The question is which strain along [110] under uniaxial stress brings the transverse strain of BaTiO3 (P4mm) to 0.73 %, within 0.10 %. Each run uses PBEsol in Quantum ESPRESSO. Runs can be made at -2.4, -1.2, +1.2 and +2.4 % and at no other settings.

At +2.4 %, the result is −0.74 %. So far the result is too low, and a crystal that is stretched in one direction usually shrinks across it. The search therefore moves to +1.2 %: −0.37 %. A linear estimate from the last two runs puts the target near −2.4 %. The closest setting, −2.4 %, yields 0.95 %. The target lies between the results at −2.4 % and +1.2 %, so −1.2 % is next. It gives 0.45 %. The target of 0.73 % lies between the results for −2.4 % and −1.2 %, the two neighbouring settings, and is matched by neither within tolerance, so no setting is found. −2.4 % is closest, with 0.95 %. A linear estimate between them gives about −1.9 %.

Run log, in the order the calculations were made:

| strain (%) | transverse strain (%) |
|---|---|
| 2.4 | −0.74 |
| 1.2 | −0.37 |
| −2.4 | 0.95 |
| −1.2 | 0.45 |